### Finding the pressure that gives Al2SbAs (P4/mmm) a target density

For Al2SbAs (P4/mmm), the density should come to 5.121 g/cm³, within 0.010 g/cm³. Calculations with PET-OMAD-S in UPET determine the pressure needed. Calculations are available only at the following settings: 0, 1, 2 and 4 GPa.

At 0 GPa, the result is 5.034 g/cm³.

So far the result is too low. It is known that pressure raises the density. The search therefore continues with 1 GPa and obtains 5.117 g/cm³. The result is close enough to the target of 5.121 g/cm³, and the search stops here.